**A search of crystals of space group I-4m2 for a specified minimum direct gap**

The task was to identify which of 11 crystals of space group I-4m2 has a minimum direct gap of 3.15 eV within 0.10 eV. The minimum direct gap was computed successively for individual candidates with PBE in GPAW.

Earlier calculations provide the mean nearest-neighbour distance for all candidates, as summarised below.

```json
[
  {"candidate": "RbAlH4", "mean nearest-neighbour distance (Å)": 1.8571},
  {"candidate": "Cd3Te2S", "mean nearest-neighbour distance (Å)": 2.7268},
  {"candidate": "LaTaSi2O8", "mean nearest-neighbour distance (Å)": 1.7624},
  {"candidate": "Al3BiSb2", "mean nearest-neighbour distance (Å)": 2.7137},
  {"candidate": "Sc2GeTe4", "mean nearest-neighbour distance (Å)": 2.9108},
  {"candidate": "ZrHfTi2O8", "mean nearest-neighbour distance (Å)": 1.8635},
  {"candidate": "AlGa2SbAs2", "mean nearest-neighbour distance (Å)": 2.5360},
  {"candidate": "Si2PbC3", "mean nearest-neighbour distance (Å)": 1.9785},
  {"candidate": "Cd2PbSe3", "mean nearest-neighbour distance (Å)": 2.7397},
  {"candidate": "RbScH4", "mean nearest-neighbour distance (Å)": 2.0696},
  {"candidate": "Al2GaSbAs2", "mean nearest-neighbour distance (Å)": 2.5350}
]
```

Among crystals of space group I-4m2, a larger mean nearest-neighbour distance has mostly been found together with a smaller minimum direct gap in earlier results, and the selection of candidates was guided accordingly.

1. For Sc2GeTe4, the first candidate, the calculation yields 0.24 eV.
2. To raise the result, we selected a crystal with a smaller mean nearest-neighbour distance: RbScH4, at 2.0696 Å. Its calculation yields 2.27 eV.
3. The value lies below the target. The next candidate, LaTaSi2O8, has a smaller mean nearest-neighbour distance of 1.7624 Å and gives 3.10 eV.

As this value matches the target within the tolerance, the search ends with this crystal, after three runs in total.